### Selection of a crystal by minimum direct gap from crystals of three elements

We screen 12 crystals of three elements for a minimum direct gap of 2.84 eV, within 0.10 eV, calculating one candidate after another with r2SCAN in VASP. All structures had been relaxed with r2SCAN+D3(BJ) before these calculations.

The candidates, with their known mean atomic mass:

```
candidate  structure  mean atomic mass (u)
ZnSn5O6           Pm                    63
Sb4Te3Se3         Cm                   111
Ga4TeSe3          Cm                    80
TeCO             R3m                    52
ZnSnO2          P4mm                    54
W2Se3S            Cm                   106
Cd2SO4          P2/c                    46
BiSb5Te9          Cm                   131
Zn2SO4          P2/c                    32
Hg2SO4          P2/c                    71
SiPbAs2          R3m                    96
GaB3N4          C2/m                    20
```

In crystals of three elements, earlier results link a higher mean atomic mass mostly to a smaller minimum direct gap. This trend guides which candidate comes next.

Ga4TeSe3 comes first and gives 1.13 eV.

This is too low, so a crystal with a lower mean atomic mass is next: Zn2SO4, at 32 u. It gives 3.72 eV.

A straight line through the last two results puts the target at a mean atomic mass of about 48 u. Of those left, Cd2SO4 comes nearest (46 u) and gives 2.90 eV.

This crystal satisfies the target within tolerance and is the one sought.